Using the unnamed code with r2SCAN, we searched for the share of Nb replaced by Ti that brought the formation energy of ZrNb3B8 (P6/mmm) to -0.95 eV/atom, within a tolerance of 0.02 eV/atom. Only the settings 0, 33.3, 66.7 and 100 % were available for the calculations.

The starting point was 0 %, with a result of -0.83 eV/atom. With the first result too high at an end of the available range, all remaining candidates lay on a single side. 33.3 % was tried next and gave -0.92 eV/atom. Since the last change was in the correct direction but too small, we continued to 66.7 % and obtained -1.00 eV/atom. Between 33.3 % and 66.7 %, two adjacent settings, the result crossed the target of -0.95 eV/atom without either value falling within the tolerance. The nearest result, -0.92 eV/atom, was obtained with 33.3 %. By linear interpolation, the target corresponded to about 46 %.